To find the pressure at which BN (zinc blende) has an elastic constant C12 of 227.7 GPa (within 6.0 GPa), I ran PBEsol calculations in VASP 6.6.1. Calculations can only be done at 0, 5, 10 and 20 GPa.

The first run, at 0 GPa, gives 183.9 GPa. The first result, taken at the outermost setting, was under the target. The search can only move one way from there, so 10 GPa followed, giving 215.2 GPa. The last step helped but did not go far enough. At 20 GPa, further in the same direction, the result is 246.0 GPa. The target of 227.7 GPa lies between the results for the neighbouring settings 10 GPa and 20 GPa, but neither is within the tolerance. The closer one is 10 GPa, at 215.2 GPa. A straight line between the two results reaches the target at about 14.1 GPa.